# Looking through point defects in crystals that contain aluminium for the required substitution energy

The task is to find, among 15 point defects in crystals that contain aluminium, a crystal whose substitution energy is 2.68 eV to within 0.20 eV. Each candidate is calculated separately using the unnamed plane-wave code with r2SCAN.

The table below gives the change in volume per atom of each candidate, as known from earlier calculations.

```
candidate    crystal structure                                                             defect  change in volume (%)
Al2Ni12BiSb               Fmm2                                         Ga-doped, cell of 32 atoms                  0.07
Al3GaInAs5                 R3m                                         Sn-doped, cell of 40 atoms                  0.54
AlCo                 CsCl type                                         Pb-doped, cell of 32 atoms                  3.08
Al3Cu2                   P-3m1                                         Ge-doped, cell of 30 atoms                  0.83
Al2CoAg                 P4/mmm                                         Pb-doped, cell of 32 atoms                  3.18
Y2AlSi2                   Immm                                         As-doped, cell of 35 atoms                  0.30
GaAlAs2                     Cm                                         Zn-doped, cell of 36 atoms                 −0.12
AlPt                     P2_13                                         Ag-doped, cell of 32 atoms                  0.65
AlRu                 CsCl type                                         Re-doped, cell of 32 atoms                  0.57
ScAlIn2N4                 P2/m  Cd-doped, −1% biaxial strain in the (001) plane, cell of 32 atoms                  0.04
Ti2AlPt2P                  R3m                                         Au-doped, cell of 24 atoms                  1.16
AlP                zinc blende                                          V-doped, cell of 54 atoms                  0.16
TiAlCu2                Heusler                                         Mn-doped, cell of 32 atoms                 −0.23
Ti3Mn8Al                  P3m1                                         Hf-doped, cell of 36 atoms                  1.00
AlAgO2                    R-3m                                         Se-doped, cell of 52 atoms                  3.47
```

To choose the next candidate, I relied on earlier results for point defects in crystals that contain aluminium: in these, a larger change in volume per atom mostly comes with a higher substitution energy. I started with As-doped Y2AlSi2. Its substitution energy comes out as −0.87 eV. Since the result is too low, I moved to Pb-doped Al2CoAg, whose change in volume per atom is larger at 3.18 %. The result is 2.56 eV. I therefore ended the search here, since this is the crystal I set out to find.